We want to know at which biaxial strain in the (0001) plane the mean nearest-neighbour distance of Ba3ZrRu2O9 (P6_3/mmc) comes to 2.1355 Å, allowing 0.0020 Å either way. PET-OMAD-S calculations in UPET will tell us. In this exercise, calculations are limited to -3.6, -2.4, -1.2 and 0 %.

Our first run is at 0 %. The result is 2.1656 Å. The current value is too high. We know that stretching a crystal usually moves its atoms apart. That points to -1.2 % as the next setting, and it gives 2.1570 Å. A straight line through the last two runs reaches the target at about -4.2 %. The nearest available setting is -3.6 %, which gives 2.1341 Å. This meets the target: at -3.6 % the result is 2.1341 Å, after three runs in total.